**Crystals that contain arsenic: screening by band gap**

Which of 11 crystals that contain arsenic has a band gap of 0.894 eV, within 0.050 eV? Candidates are calculated one at a time with r2SCAN+D3(BJ)-ATM in the unnamed code. Relaxation of the structures was done separately, with PBE, ahead of these runs.

Below, each candidate with its mean atomic mass, which is known beforehand.

| candidate | mean atomic mass (u) |
|---|---|
| Al5GaAs6 (P31m) | 54.5 |
| Ga3As2P (Imm2) | 65.0 |
| Ca3BAsO3 (P6_3/mmc) | 31.7 |
| Cs7K5In2As6 (Pm) | 90.3 |
| AuAsO3 (C2/c) | 64.0 |
| Ag3AuAs4O12 (C2) | 50.6 |
| AgAu3As4O12 (C2) | 59.5 |
| In2SbAs (P-4m2) | 106.6 |
| AlInAs2 (R3m) | 72.9 |
| AgAuAs2O6 (C2/c) | 55.1 |
| Cs6InAs3 (P2_1/m) | 113.7 |

For crystals that contain arsenic, past results show a higher mean atomic mass usually together with a smaller band gap. Candidates are picked accordingly.

First candidate: Ag3AuAs4O12, with a band gap of 1.421 eV. Above target, so the next pick is Ga3As2P, whose mean atomic mass, 65.0 u, is higher. Result: 1.075 eV. The two most recent results, joined by a straight line, point to a mean atomic mass of roughly 72.5 u. AlInAs2, with 72.9 u, is the nearest remaining candidate, and its calculation gave 0.858 eV. This is the crystal we were looking for, so the search stops here.